Finding the biaxial strain in the (0001) plane that gives Hf2Nb2CrN5 (R3m) a chosen mean nearest-neighbour distance

We ask at which biaxial strain in the (0001) plane the mean nearest-neighbour distance of Hf2Nb2CrN5 (R3m) reaches 2.1443 Å within 0.0020 Å, and answer this with PBEsol calculations in VASP. We compute this quantity only at -4.5, -3, -1.5 and 0 %.

The first run, at 0 %, gives 2.1650 Å. Because stretching a crystal usually moves its atoms apart and the present value is too high, we choose -1.5 % as the next setting. It gives 2.1550 Å.

The straight line through the two most recent points crosses the target at roughly -3.1 %. Running at -3 %, as close as the settings allow, gives 2.1445 Å. With this value inside the tolerance around the target of 2.1443 Å, the search concludes.